Objective: the share of As replaced by P at which ZrAs2 (Pnma) has a lattice parameter b of 3.659 Å, to within 0.008 Å. Method: PET-OMat-S as implemented in UPET. Calculations are available only at the following settings: 0, 37.5, 50, 87.5 and 100 %.

The search starts at 50 %, giving 3.634 Å. Too low. To determine the trend, a second run is made at 100 %, yielding 3.530 Å. Taking the last two results as linear gives about 38 % for the target. The nearest available setting is 37.5 %, with 3.654 Å. The target of 3.659 Å is thus reached within tolerance after three runs.